This section describes a search for the share of K replaced by Rb that brings the lattice parameter a of KF (rock salt) to 5.40 Å, with a tolerance of 0.02 Å. All runs use PET-OMAD-S in UPET 0.3.1. Calculations can be performed only at 0, 25, 50, 75 and 100 %.

At 0 %, a value of 5.31 Å is obtained in the first run. With the first run made at a limit of the range and its value too low, settings on only one side are left for consideration. 50 % is selected next. The result is 5.48 Å. A linear estimate places the target at about 26 %. Since 25 % is the nearest setting available, the next run is made there, with a result of 5.40 Å. The target is met at 25 %, where the value is 5.40 Å. The search required three runs.